We search for the biaxial strain in the (001) plane that brings the volume per atom of Ni3Si2Ge (P2_1/m) to 12.38 Å³, with a tolerance of 0.02 Å³. Each run uses PET-OMat-S in UPET 0.3.1. The choice of settings is limited to -1, 0, +1 and +2 %.

Starting at 0 % gives 12.15 Å³. So far the result is too low. We know that stretching a crystal usually gives it more volume. This points to +1 % as the next setting, which gives 12.27 Å³. A straight line through the last two points hits the target at about +1.9 %. At +2 %, the closest available, we obtain 12.39 Å³. The run at +2 % gives 12.39 Å³ and meets the target. In total the search needed three runs.